Target: mean nearest-neighbour distance of 1.9256 Å for Ta2NbVN4 (P3m1), within 0.0006 Å. Setting to vary: pressure. Calculations with r2SCAN in VASP. Settings are limited to 0, 1.5, 3, 4.5 and 6 GPa. Other values cannot be run.

Run 1, at 0 GPa, gives 1.9384 Å. Value too high at this point. Pressure usually brings the atoms closer together, so we try 3 GPa next. The run gives 1.9320 Å. A line through the last two points hits the target near 6.0 GPa. Closest option is 6 GPa. Got 1.9258 Å. Target met. 6 GPa gives 1.9258 Å. Total: three runs.